Which of 12 crystals that contain phosphorus has a band gap of 1.599 eV, within 0.060 eV? We calculate the band gap for one candidate at a time, using PBEsol in VASP. A different method, LDA, was used to relax the structures first.

We start from what is known. The following table lists the mean atomic mass of each candidate.

```
candidate,mean atomic mass (u)
CrP (NiAs type),41
Nb2AsP (Imm2),73
NaAg2PS4 (I-42m),50
Ga2In2P3F3 (R3),52
AlGa2P3 (P3m1),43
TaFeP (Pnma),89
Al4AsP3 (Amm2),34
Al2InBP4 (R3m),38
Mn2P2O7 (P2_1/c),26
Al2GaP3 (P3m1),36
Ba2PCl (R-3m),85
TaWMoP3 (P3m1),92
```

In earlier results for crystals that contain phosphorus, crystals with a higher mean atomic mass mostly show a smaller band gap. The choice of candidate follows this trend.

We start the search with TaFeP and obtain 0.000 eV.

The value is below the target. We therefore choose Al4AsP3, which has a lower mean atomic mass of 34 u, and obtain 1.153 eV.

Too low. To bring the value up, we move to a lower mean atomic mass. The next candidate is Mn2P2O7 with 26 u, and it gives 1.582 eV.

This is within the tolerance of the target, so this crystal is the one we were looking for.